The question addressed is which of 12 crystals that contain sulfur reaches a band gap of 1.178 eV, within 0.100 eV. The band gap is obtained candidate by candidate from GLLB-SC calculations in GPAW 26.7.0. Structural relaxation was carried out beforehand with a different method, PBEsol. The mean atomic mass of each candidate is already known and is listed below.

```
candidate   structure  mean atomic mass (u)
Ba2S3          I4_1md                 74.17
ZrSnS4            I-4                 56.36
ZnPbSeS           R3m                 95.90
MgAl2S4        spinel                 29.50
LiYS2            R-3m                 39.99
SnS2            Fd-3m                 60.94
Zn2BeSeS2        Imm2                 47.14
CdPb2SeS2       P-3m1                111.65
CuCSN          P6_3mc                 30.41
Zn4Te2SeS          Pm                 78.47
Sc2Cu2SeS3         C2                 49.02
Zn5HgTe5S          Cm                 99.80
```

The choice of candidates is guided by earlier results for crystals that contain sulfur, in which a higher mean atomic mass mostly accompanies a smaller band gap. The search begins with CuCSN, which gives 3.392 eV. This is too high, so a crystal with a higher mean atomic mass is taken next. The choice is Ba2S3, with a mean atomic mass of 74.17 u, and it gives 3.121 eV. Since the result is too high, the search moves to a higher mean atomic mass. The candidate Zn5HgTe5S, whose mean atomic mass is 99.80 u, gives 1.111 eV. The search among the crystals is therefore complete, with this crystal meeting the target of 1.178 eV.